We search 14 films that contain antimony for an ionisation energy of 5.19 eV, allowing 0.10 eV either way. One candidate at a time, the ionisation energy is calculated with PBEsol in the unnamed code. The table below gives the band gap for each candidate, taken from earlier calculations.

| candidate | crystal structure | film | band gap (eV) |
|---|---|---|---|
| BSbO4(110) | I4_1/amd | 6.7 Å | 1.47 |
| SrBiSbO6(11-20) | P312 | 10.9 Å | 1.17 |
| Al3In2Sb5(11-20) | R3m | 8.9 Å | 0.72 |
| GaHgSbTe(11-20) | R3m | 6.6 Å | 0.27 |
| KSbO3(10-11) | R-3 | 4.5 Å | 2.55 |
| AlInSbAs(11-20) | P3m1 | 10.8 Å | 0.91 |
| Ga5Sb3As2(100) | – | 8 Å, As at the surface | 0.70 |
| InCdSbS(11-20) | R3m | 6.6 Å | 1.07 |
| In5Sb2P3(100) | Imm2 | 4.3 Å | 1.45 |
| Sb4Te3Se3(010) | C2/m | 4.2 Å | 1.35 |
| VSbO4(100) | I-4m2 | 3.9 Å | 2.47 |
| SbPO4(010) | P2_1/m | 18.2 Å | 3.61 |
| AlGaInSb2P(110) | C222_1 | 11.5 Å | 0.72 |
| Al3Ga2Sb5(100) | C2 | 19.4 Å | 0.54 |

For films that contain antimony, earlier results point to a simple trend: the band gap and the ionisation energy tend to rise together, so a larger band gap mostly means a higher ionisation energy. That trend guides our choice.

The search opens with Sb4Te3Se3(010), whose calculated ionisation energy is 5.07 eV. The value lies below the target, so we turn to In5Sb2P3(100), whose band gap of 1.45 eV is larger. It comes out at 5.16 eV. So this crystal is the one we were searching for, and we can stop here.